Screening of crystals of space group Fm-3m for a chosen Debye temperature

The aim is a Debye temperature of 491 K (within 10 K) among 12 crystals of space group Fm-3m. SevenNet-l3i5 calculations in SevenNet treat one candidate at a time.

The mean atomic mass of each candidate is already known and listed below.

| candidate | mean atomic mass (u) |
|---|---|
| MnFePt6 | 160.16 |
| Fe7Ni | 56.20 |
| KLaTi2O6 | 36.97 |
| Ba2TiTaO6 | 59.95 |
| TaRuPb2O6 | 79.24 |
| Ba2NbRuO6 | 56.46 |
| KNaZn2F6 | 30.68 |
| Ba2TaGaO6 | 62.13 |
| Rb2WCl6 | 63.05 |
| SrTa2PbO6 | 75.27 |
| Ba2ScTiO6 | 46.35 |
| HfTiBr6 | 88.22 |

For crystals of space group Fm-3m, earlier results show that a higher mean atomic mass mostly goes with a lower Debye temperature. This trend guides the choice of the next candidate.

1. For TaRuPb2O6, the first candidate, the calculated Debye temperature is 375 K.
2. Next is Ba2ScTiO6, whose mean atomic mass of 46.35 u is lower. Its result is 497 K.

This crystal is the one sought, and the search ends after two runs.